For Ga3InN4 (Cm), the biaxial strain in the (100) plane is to be found at which the volume per atom equals 12.1 Å³ to within 0.1 Å³. The question is answered by calculations with PBEsol, using VASP. No settings other than -3, -1.5, 0, +1.5 and +3 % were considered in the calculations.

First, a run at -3 % is performed, giving 11.8 Å³.

The next run used 0 %, which gave 12.3 Å³. This setting was chosen on the side indicated by physics, since stretching a crystal usually gives it more volume and the preceding value was too low.

The last two runs, joined by a straight line, place the target at about -1.2 %. At -1.5 %, the nearest setting available, 12.1 Å³ is obtained.

This value lies within the tolerance, so the search was concluded after three runs.